## Working out the share of In replaced by Al needed for a given volume per atom in MgIn2S4 (spinel)

The question was at which share of In replaced by Al the volume per atom of MgIn2S4 (spinel) would reach 19.2 Å³, within 0.2 Å³, and we answered it with PBE calculations in the unnamed code. Only the settings 0, 25, 50, 75 and 100 % are admissible for the calculations.

We opened with a run at 25 %. It returned 22.1 Å³. The value was above the target, but a single point did not show the direction, so we tried 50 % next and got 21.1 Å³. A straight line through the last two runs reached the target at about 98 %. The nearest setting available was 100 %, and it gave 19.2 Å³. That landed within the tolerance, which ended the search.